At which biaxial strain in the (100) plane does ReMoO5 (Cc) have an in-plane stress of 4.4 GPa? A deviation of up to 0.5 GPa is accepted. The search uses MACE-MPA-0 calculations run in MACE. No runs can be made at settings other than -2, -1, +1 and +2 %.

At −1 %, the first run gives −2.5 GPa.

The last result was too low. It follows from physics that more stretching needs more tensile stress. The search accordingly proceeds to +2 %. The run gives 4.1 GPa.

This matches the target of 4.4 GPa closely enough. The search ends.